Which of 14 crystals of space group P4/mmm has a longitudinal speed of sound of 8.5 km/s, within 0.1 km/s? We calculated the longitudinal speed of sound for one candidate at a time with MACE-MPA-0 in MACE 0.3.16.

The table gives the mean nearest-neighbour distance of each candidate, taken from earlier calculations.

\begin{tabular}{lr}
\hline
candidate & mean nearest-neighbour distance (Å) \\
\hline
KSrNb2O6 & 2.1992 \\
MnFePt6 & 2.7631 \\
Cs2NbSbO6 & 2.2538 \\
Gd4BiSbO4 & 2.5201 \\
TiCo2Ag & 2.6054 \\
Mn2FeNi & 2.4919 \\
AlNi & 2.4982 \\
Ti2NiRh & 2.6311 \\
LiInPt2 & 2.7979 \\
NbCoRu2 & 2.7024 \\
Ba4CaSn5O15 & 2.2431 \\
Ti2TaNbC4 & 2.1932 \\
TiAl2Ag & 2.7881 \\
TiTaRu2 & 2.6805 \\
\hline
\end{tabular}

Going by earlier results for crystals of space group P4/mmm, candidates with a larger mean nearest-neighbour distance should mostly have a lower longitudinal speed of sound, so the choice is made on that basis.

We began with KSrNb2O6, which gives 7.4 km/s. Below the target, hence a smaller mean nearest-neighbour distance: Ti2TaNbC4, with 2.1932 Å, gives 8.5 km/s. This crystal matches the target of 8.5 km/s, and the search stops.